### Search over biaxial strain in its plane for the band gap of CdMoSeO6 (single layer)

Calculations with WC in SIESTA 5.4.2 were used to find the biaxial strain in its plane at which the band gap of CdMoSeO6 (single layer) came to 2.93 eV, to within 0.01 eV. Runs were available for -3, -1.5, 0, +1.5 and +3 %, and only for these.

The first run, at 0 %, gave 2.87 eV.

The first value fell short of the target, and a second run at -1.5 % was needed to find the direction. It gave 2.91 eV.

Moving in the same direction, the next run was at -3 %, which gave 2.93 eV.

The result lay within the tolerance of the target, so no further runs were made.